### Finding the strain along [010] under uniaxial stress that gives GaInN2 (Pmc2_1) a chosen mean nearest-neighbour distance

Which strain along [010] under uniaxial stress yields a mean nearest-neighbour distance of 1.9944 Å (within 0.0005 Å) for GaInN2 (Pmc2_1)? We answer with PBEsol calculations in VASP. Runs are possible at -1.5, -0.75, 0, +0.75 and +1.5 %, and at no other setting.

We begin with 0 %. The result is 1.9983 Å. The current result is too high. We use the fact that stretching a crystal usually moves its atoms apart and choose -1.5 % as the next setting. This run gives 1.9936 Å. The runs at -1.5 % and 0 % bracket the target. We try -0.75 % in between and obtain 1.9959 Å. The target 1.9944 Å lies between the results for -1.5 % and -0.75 %, which are neighbouring settings, but neither result falls within the tolerance. The closest is -1.5 %, with 1.9936 Å. A straight line between the two results reaches the target at about -1.24 %.